**The maximum atomic spin moment of MnSe (NiAs type) as a function of pressure**

Calculations with PBEsol, done in Quantum ESPRESSO 7.5, are used to find the pressure at which the maximum atomic spin moment of MnSe (NiAs type) comes to 2.30 μB, within a tolerance of 0.20 μB. For reference, the available settings are 0, 4, 8 and 16 GPa, and no others.

At 8 GPa, the first calculation yields 2.86 μB. That lies too high. To see how the value responds, a second run follows at 4 GPa, giving 3.22 μB. A linear estimate from the last two runs puts the target near 14.2 GPa. The closest setting that can be used is 16 GPa, and it gives 1.92 μB. The search stops here with no setting found. The target of 2.30 μB falls between the results for the neighbouring settings 8 GPa and 16 GPa, but both miss the tolerance. The closest result is 1.92 μB, for 16 GPa. Between them, a straight line reaches the target at about 12.8 GPa.

All runs described so far appear in the following table, in the order they were carried out.

| pressure (GPa) | max. spin moment of an atom (μB) |
|---|---|
| 8 | 2.86 |
| 4 | 3.22 |
| 16 | 1.92 |